# Target volume per atom for SiS2 (P3_221): a search over the pressure

At which pressure does the volume per atom of SiS2 (P3_221) come to 19.97 Å³, within 0.09 Å³? I answered this with calculations using HISS in the unnamed code. Only 0, 1.5, 3 and 4.5 GPa can be used as settings.

A first run at 0 GPa results in 21.31 Å³. The value so far is too high. Since pressure lowers the volume per atom, I moved to 1.5 GPa, which gave 20.57 Å³. Drawing a straight line through the two most recent results puts the target at roughly 2.7 GPa. The nearest setting I can use is 3 GPa. It gives 19.95 Å³. This falls within the tolerance, which ends the search after three runs.